I searched for the biaxial strain in the (001) plane that gave Ba2TiPbO6 (Amm2) a density of 7.102 g/cm³ within 0.010 g/cm³, calculating each setting with r2SCAN in VASP. The calculations could only be run at -0.75, 0, +0.75 and +1.5 %.

Starting at −0.75 %, I got 7.177 g/cm³.

Since stretching a crystal usually lowers its density and the current value was too high, the next run went to +0.75 %. That run gave 7.040 g/cm³.

From a linear estimate based on the last two runs, the target lay at about +0.07 %. I used 0 %, the nearest setting available, and got 7.109 g/cm³.

Since that was close enough to 7.102 g/cm³, no further runs were needed.